# Finding the strain along [010] under uniaxial stress that gives SnSiO4 (P2) a chosen volume per atom

I tried to determine the strain along [010] under uniaxial stress at which SnSiO4 (P2) reaches a volume per atom of 14.66 Å³, allowing a deviation of 0.01 Å³. All runs were done with PET-OMat-S in UPET. My calculations are limited to the settings -2, -1, 0, +1 and +2 %.

For a starting point I chose 0 %. This gave 14.76 Å³. Because stretching a crystal usually gives it more volume, and my value was too high, I tried -1 % next and obtained 14.66 Å³. Because this result is within the tolerance of the target, I did not need any further runs.